### Matching a required band gap within a set of crystals that contain germanium

Using LDA in ABINIT, the band gap is calculated for one candidate after another, in order to find which of 13 crystals that contain germanium reaches 0.80 eV within 0.10 eV. The crystal structures had been relaxed with PBE before these calculations.

Already known for all candidates is the mean atomic mass, listed in the table below.

| candidate | structure | mean atomic mass (u) |
|---|---|---|
| HfTiSi2Ge2 | C2 | 71.3 |
| Si6GeSn5 | P3m1 | 69.6 |
| Ge3Sn | P3m1 | 84.1 |
| MgGeO3 | C2/c | 29.0 |
| SiGeO4 | Fmmm | 27.5 |
| GeSnO3 | C2/c | 47.9 |
| Hf2TiGeO8 | P1 | 50.5 |
| ZrTiGe2O6 | Fm-3m | 38.0 |
| TiGeO4 | I4_1md | 30.7 |
| HfTaSi2Ge2 | C2 | 93.5 |
| Ge3Pb | P3m1 | 106.3 |
| Ti3Pt3SiGe2 | C222 | 100.2 |
| Ti3Pt3SiGe2 | C222_1 | 100.2 |

Among crystals that contain germanium, the band gap has in earlier results mostly fallen as the mean atomic mass rises, and the search is guided accordingly.

The first candidate is Hf2TiGeO8, whose band gap comes out as 2.97 eV.

Since the value is too high, a candidate with a higher mean atomic mass is chosen, namely Ti3Pt3SiGe2 (C222) (100.2 u). The calculation gives 0.83 eV.

As this agrees with the target value of 0.80 eV within the tolerance, this crystal is the one sought.